Goal of this search: a shortest interatomic distance of 2.927 Å for Sn (diamond), with a tolerance of 0.004 Å. The setting varied is isotropic strain. Calculations use r2SCAN in the unnamed code. Only a limited set of settings is available. It consists of 0, +0.5, +1, +1.5, +2, +2.5 and +3 %.

Run one is at +1 %. It yields 2.872 Å. We know that stretching the lattice lengthens the bonds. The current value is too low. This points to +2 % as the next setting. The result is 2.900 Å. Draw a straight line through the last two results. It hits the target at about +2.96 %. We run the nearest setting, +3 %, and get 2.929 Å. The result matches 2.927 Å within the tolerance. We stop here.